The question was which of 9 crystals that contain magnesium has a bulk modulus of 54.72 GPa, within 4.00 GPa. The bulk modulus had to be calculated with MACE-MPA-0 in MACE 0.3.16 for one candidate at a time. Earlier calculations provide the formation energy for all of the candidates, which I list here.

```json
[
  {"candidate": "MgZr2N3Cl (P4/mmm)", "formation energy (eV/atom)": -1.47},
  {"candidate": "Mg2CdAs2 (P-4m2)", "formation energy (eV/atom)": -0.37},
  {"candidate": "MgZn3Se4 (Pm)", "formation energy (eV/atom)": -0.85},
  {"candidate": "Mg4TeS3 (Amm2)", "formation energy (eV/atom)": -1.23},
  {"candidate": "MgHfAl2O6 (P4/mmm)", "formation energy (eV/atom)": -2.79},
  {"candidate": "MgZr2As3Cl (P4/mmm)", "formation energy (eV/atom)": -0.93},
  {"candidate": "Mg5ZnO6 (Cmmm)", "formation energy (eV/atom)": -2.60},
  {"candidate": "MgCdO2 (Pm)", "formation energy (eV/atom)": -1.91},
  {"candidate": "MgAlInO4 (Imma)", "formation energy (eV/atom)": -2.51}
]
```

Among crystals that contain magnesium, a higher formation energy has mostly gone together with a lower bulk modulus in earlier results, and this guided the search.

Starting with MgZr2N3Cl, I obtained a bulk modulus of 150.79 GPa. To bring the value down, the next crystal needed a higher formation energy. I took Mg2CdAs2, with -0.37 eV/atom, and the result was 52.70 GPa. That result identifies the crystal I was looking for, and no further candidates were examined.